The task: find the biaxial strain in the (001) plane that gives Si4GeC3 (P-43m) a density of 3.592 g/cm³, within 0.007 g/cm³. We calculate with PBEsol in the unnamed code. The runs exist for -1.6, -0.8, 0, +0.8 and +1.6 %, and for no other settings.

At -0.8 % the calculation gives 3.680 g/cm³.

Here stretching a crystal usually lowers its density. Our result is too high, so +0.8 % is the sensible next step. It yields 3.610 g/cm³.

The change helps, but too little. The next run goes further, to +1.6 %, and yields 3.576 g/cm³.

The target of 3.592 g/cm³ sits between the results of +0.8 % and +1.6 %, two adjacent settings. Neither is close enough. So the search stops here. The nearer one is +1.6 %, which gives 3.576 g/cm³. A straight line between them meets the target at about +1.22 %.